We look for the pressure at which the maximum zone-centre phonon frequency without LO shift of SiS2 (P3_221) equals 570.95 cm⁻¹, allowing a tolerance of 1.00 cm⁻¹. The answer comes from calculations with r2SCAN+D3(BJ)-ATM in the unnamed code. For this question, results exist at 0, 1.5, 3 and 4.5 GPa only.

The search starts at 0 GPa, and the value there is 549.31 cm⁻¹.
Run one used an extreme setting and fell short of the target. With only one direction left to try, 3 GPa came next and gave 565.01 cm⁻¹.
The last two results, joined by a straight line, reach the target at about 4.1 GPa. Taking the nearest available setting, 4.5 GPa, gives 571.60 cm⁻¹.
This meets the target within the tolerance, and the search stops after three runs.